# Selecting one of the crystals that contain ruthenium by its density of states near the Fermi level

The search covered 13 crystals that contain ruthenium, and the aim was a density of states near the Fermi level of 0.689 states/eV per atom, within 0.040 states/eV per atom. The density of states near the Fermi level was obtained for each candidate in turn with RPBE in SIESTA 5.4.2. The crystal structures had been relaxed beforehand with PBEsol.

Before the search, the mean atomic mass of every candidate was available. These values are listed in the table that follows.

\begin{tabular}{lr}
\hline
candidate & mean atomic mass (u) \\
\hline
Sr2TiRuO6 (P4/mmm) & 42 \\
CoRuSi2 (P4/mmm) & 54 \\
RuRe (R-3m) & 144 \\
Ti2Ru3Mo (P4/mmm) & 82 \\
CuAgRu (P3m1) & 91 \\
HfPtRuSi2 (I-4m2) & 106 \\
Co2RhRu (R-3m) & 80 \\
MnAl2Ru (P4/mmm) & 52 \\
Al2CoRu (P4/mmm) & 53 \\
Y2NiRu3 (R-3m) & 90 \\
AlRhRu (P3m1) & 77 \\
Ru3Sb (Cu3Au type) & 106 \\
CoRuSi4 (R-3m) & 45 \\
\hline
\end{tabular}

For crystals that contain ruthenium, earlier work had found that the density of states near the Fermi level tended to be higher when the mean atomic mass was higher. This served as a guide in choosing candidates.

1. For Ti2Ru3Mo, the first candidate, the density of states near the Fermi level was 0.633 states/eV per atom.
2. The result fell short of the target, and a candidate with a higher mean atomic mass was chosen, CuAgRu at 91 u. This gave 0.923 states/eV per atom.
3. This was too high, so a crystal with a lower mean atomic mass was taken next: Y2NiRu3, whose mean atomic mass was 90 u. It gave 0.714 states/eV per atom.

With this, the crystal in question had been found, and the search concluded.